Candidates are 8 crystals that contain zirconium. Want band gap at 4.21 eV, within 0.20 eV. LDA in Quantum ESPRESSO, one at a time. Below is the mean nearest-neighbour distance for every candidate, taken from earlier calculations.

\begin{tabular}{lrr}
\hline
candidate & structure & mean nearest-neighbour distance (Å) \\
\hline
ZrHfNi2Si4 & Pm & 2.4201 \\
ZrSi & Cmmm & 2.7192 \\
ZrSi2 & Fddd & 2.6267 \\
ZrHfO4 & Pmmn & 2.0649 \\
ZrCdO3 & R-3 & 2.0666 \\
ZrNbO4 & P-4m2 & 2.0553 \\
ZrHfO4 & Cmmm & 2.0581 \\
Zr2SiGeO8 & I-4 & 1.7767 \\
\hline
\end{tabular}

We pick using a trend seen before in crystals that contain zirconium. Those with a larger mean nearest-neighbour distance mostly have a smaller band gap. The trend is not assumed beyond crystals that contain zirconium.

First candidate: ZrSi2. Band gap: 0.00 eV. Under target, so smaller mean nearest-neighbour distance next. Candidate ZrNbO4, mean nearest-neighbour distance 2.0553 Å. Result: 0.00 eV. This is below the target, so a crystal with a smaller mean nearest-neighbour distance is next: Zr2SiGeO8, with 1.7767 Å. It gives 4.15 eV. This is the one. We stop here.